Maximum zone-centre phonon frequency without LO shift of AlSb (zinc blende) as a function of pressure

Task: find the pressure that brings the maximum zone-centre phonon frequency without LO shift of AlSb (zinc blende) to 348 cm⁻¹ (tolerance 1 cm⁻¹). Method: LDA, program: SIESTA. The set of settings for which results can be obtained is limited to 0, 1.5, 3 and 4.5 GPa.

A first calculation at 0 GPa returns 322 cm⁻¹.

The first run lies at a limit of the range, and its result is too low. Only one direction is left. The run at 3 GPa gives 340 cm⁻¹.

The linear estimate from the last two runs is about 4.3 GPa. The next run is at the nearest setting, 4.5 GPa, and gives 348 cm⁻¹.

The tolerance is met, so no further run is needed.